Which of the 14 films with (100) faces has a work function within 0.05 eV of 4.75 eV? I calculated the candidates in turn with PBE, using GPAW. Listed here is the mean nearest-neighbour distance of each candidate, as obtained in earlier calculations.

```
candidate	crystal structure	film	mean nearest-neighbour distance (Å)
MoO2(100)	P4_2/mnm	4.7 Å	1.9067
Zn3Ge(100)	I4/mmm	4.0 Å	2.7661
NiPdSiGe(100)	Pmn2_1	6.8 Å	2.3436
Mg3Zn5Al2(100)	–	8 Å, Al at the surface	2.6759
W2MoSi6(100)	C2/m	15.7 Å	2.5815
LiCoAs(100)	P4/nmm	7.5 Å	2.4116
Si3GeC2(100)	Imm2	4.9 Å	1.9564
NiPtGe(100)	I-4m2	9.7 Å	2.4236
Al6Cd2Sn(100)	–	9 Å, Sn at the surface	2.8076
CaGa3Si(100)	I4mm	9.0 Å	2.6764
FeW2B2(100)	Immm	7.9 Å	2.0785
ZrNiSi2(100)	Pmn2_1	7.7 Å	2.4332
TiVO4(100)	Cmmm	13.0 Å	1.8486
VReSi4(100)	C2/m	11.6 Å	2.5340
```

The choice of the next candidate is guided by earlier results for films with (100) faces, in which a larger mean nearest-neighbour distance mostly coincided with a smaller work function. For the first candidate, LiCoAs(100), the work function comes out as 4.14 eV. Since the result is below the target, I chose a crystal with a smaller mean nearest-neighbour distance, namely FeW2B2(100) (2.0785 Å), which gave 4.77 eV. This is the crystal in question, and the search ends after two runs.